Which of 11 crystals that contain selenium has a minimum direct gap of 2.076 eV, within 0.090 eV? Candidates are calculated one at a time with PBE0 in the unnamed code. Crystal structures come from a prior relaxation with r2SCAN.

Each candidate is listed with its known mean atomic mass:

| candidate | structure | mean atomic mass (u) |
|---|---|---|
| GaInCu2Se4 | I-4 | 78.4 |
| In2Cu2SeS3 | C2 | 66.5 |
| Li2In2SeS3 | C2 | 52.3 |
| In2Ag2SeS3 | C2 | 77.6 |
| GeBi2Te3Se | Imm2 | 136.1 |
| CdHgSeS | Pmm2 | 106.0 |
| ZnCdSeS | Pmm2 | 72.2 |
| Zn2BeSe2S | P3m1 | 55.0 |
| Sc2GeTe3Se | Imm2 | 89.2 |
| Zn6Te3Se2S | P3m1 | 80.4 |
| Zn2CdSe2S | P3m1 | 72.2 |

In earlier results on crystals that contain selenium, mean atomic masses and minimum direct gaps mostly move in opposite directions, a higher mean atomic mass going with a smaller minimum direct gap. The search relies on this.

The search starts with Li2In2SeS3, whose minimum direct gap comes out as 3.703 eV.

Next, with a higher mean atomic mass: Sc2GeTe3Se (89.2 u), giving 1.565 eV.

A straight line through the last two results puts the target at a mean atomic mass of about 80.4 u. Of the remaining candidates, Zn6Te3Se2S comes nearest (80.4 u) and gives 2.083 eV.

This is the crystal being looked for. The search ends after three runs.